The aim is to find, among 12 crystals that contain scandium, one with an effective hole mass of 2.0 mₑ (tolerance 0.1 mₑ). Candidates are calculated one by one using PBEsol in VASP 6.6.1. All structures were relaxed with PBE in an earlier step, and were not relaxed again for these calculations. The candidates and their minimum direct gaps, as obtained in earlier calculations, are as follows:

```
candidate	minimum direct gap (eV)
ScAlP2 (R3m)	1.8
LuSc3Al2Ga2O12 (R3)	4.3
Lu2ScInN4 (R3m)	1.6
Sc3Al2N5 (Immm)	1.0
LaSc2BiO6 (P3m1)	1.9
ScAlB2N4 (P-42m)	2.6
YScTa2O8 (C2)	3.9
Sc4InN5 (C2/m)	1.3
Sc2AlGaN4 (Pmm2)	1.8
ScAlAs2 (R3m)	1.6
ScAlGa2N4 (P-42m)	2.7
ScZnInO4 (R3m)	1.7
```

Earlier results for crystals that contain scandium show that those with a larger minimum direct gap mostly have a larger effective hole mass, and this guided the choice of candidates.

Sc2AlGaN4 is calculated first and gives 0.5 mₑ.

With the result too low, the next choice is YScTa2O8, which has a larger minimum direct gap (3.9 eV). The calculation gives 2.0 mₑ.

This crystal is therefore the one sought, and the search ends here.